Among 12 single layers, which reaches an electron affinity of 3.939 eV to within 0.100 eV? GPAW 26.7.0 calculations with PBE0@PBE, one candidate at a time, will tell. Relaxation of the structures had been done earlier, with PBE+D3(BJ). For every candidate, the band gap is already available from previous calculations and is listed below.

\begin{tabular}{lr}
\hline
candidate & band gap (eV) \\
\hline
InSe & 3.005 \\
Na2SnH6O6 & 6.387 \\
Ga5In3Se8 & 3.192 \\
Mg2H2O3 & 4.942 \\
SnS2 & 3.089 \\
InTe & 2.874 \\
CdCl2 & 6.027 \\
BiSb3Te4Se2 & 1.602 \\
InS & 3.412 \\
Bi3SbTe6 & 1.958 \\
Zr3HfSe8 & 1.918 \\
HfSn2Se6 & 1.677 \\
\hline
\end{tabular}

Guide for the choice: in earlier results for single layers, the electron affinity was mostly smaller where the band gap was larger.

Na2SnH6O6 comes first and gives 1.397 eV. Since that is too low, SnS2, with a smaller band gap of 3.089 eV, is next. Result: 4.598 eV. The linear estimate is a band gap of about 3.768 eV. Of the remaining candidates, InS comes closest with 3.412 eV, and it gives 3.879 eV. This is the crystal that was looked for. Total: three runs.